In this part we want to find the pressure at which the density of Y2GaInO6 (P-6m2) reaches 5.78 g/cm³, within 0.01 g/cm³. To answer this we ran calculations with PBEsol in the unnamed plane-wave code. Our choice was restricted to the settings we could actually run, which were 0, 2, 4 and 8 GPa.

The run at 2 GPa comes out at 5.85 g/cm³. So far the value is too high. We know that pressure raises the density, so the next step was 0 GPa, which gave 5.78 g/cm³. This meets the target of 5.78 g/cm³ within the tolerance, which ends the search.